Looking through crystals that contain tantalum for a set formation energy

The task is to find, among 14 crystals that contain tantalum, one with a formation energy of -0.9099 eV/atom, give or take 0.0200 eV/atom. Each candidate is calculated in turn with PET-OMAD-S in UPET 0.3.1.

Previous work has computed the volume per atom for each candidate. The table collects these values.

```
candidate   structure  volume per atom (Å³)
TaAl6W         P4/mmm                15.182
Ta3Nb3Al2         R32                17.059
HfTaWC3          Imm2                11.046
ScTaPb4          F222                23.834
Ta3NbC2N2      I4/mmm                10.705
Ta2AlGe          Immm                16.414
TaAl2W         P4/mmm                15.717
HfTaNb2C2        P3m1                14.255
TaVSi4           Amm2                13.646
TaWAs4           Cmmm                16.068
TaMo             Cmmm                16.359
TaTe4          P4/mcc                28.844
TiTaWC3          P3m1                10.358
Ta3W2Si2C3        R3m                12.770
```

In earlier results for crystals that contain tantalum, those with a larger volume per atom mostly had a higher formation energy. This rule shapes which candidate comes next.

1. We start with TaMo. The calculation gives -0.0908 eV/atom.
2. That is too high, so the next candidate should have a smaller volume per atom. The choice is Ta3NbC2N2, whose volume per atom is 10.705 Å³. It gives -0.9018 eV/atom.

That result is close enough to the target of -0.9099 eV/atom. The search ends with this crystal.